This search determines which of 14 crystals of space group P-3m1 that contain nitrogen reaches an elastic constant C12 of 138.4 GPa within 1.0 GPa. The elastic constant C12 is obtained with r2SCAN in the unnamed plane-wave code, for one candidate per run.

The candidates and their volume per atom, as obtained in earlier calculations:

```
candidate  volume per atom (Å³)
Ga2InN3                   10.44
YAl2N3                    10.34
YIn2N3                    13.27
YGa2N3                    11.11
Hf2NbCN2                  11.59
HfTi2CN2                  10.52
TaNbN2                    10.80
Hf2TiCN2                  11.22
Hf2TiC2N                  11.48
ZrHf2C2N                  12.42
Zr4Al2CN                  16.89
HfNb2CN2                  11.28
Sc5GaN6                   11.04
ZrHf2CN2                  12.06
```

Among crystals of space group P-3m1 that contain nitrogen, a larger volume per atom has mostly gone with a lower elastic constant C12 in earlier results. The next candidate is chosen on this basis.

The first candidate is Zr4Al2CN. Its elastic constant C12 is 62.1 GPa.

Below target. Selecting a smaller volume per atom: YIn2N3, volume per atom 13.27 Å³, result 110.9 GPa.

Linear estimate: target at volume per atom ≈ 11.23 Å³. Nearest remaining candidate: Hf2TiCN2, volume per atom 11.22 Å³. Result: 137.8 GPa.

This is the crystal that was looked for. No further candidates are examined.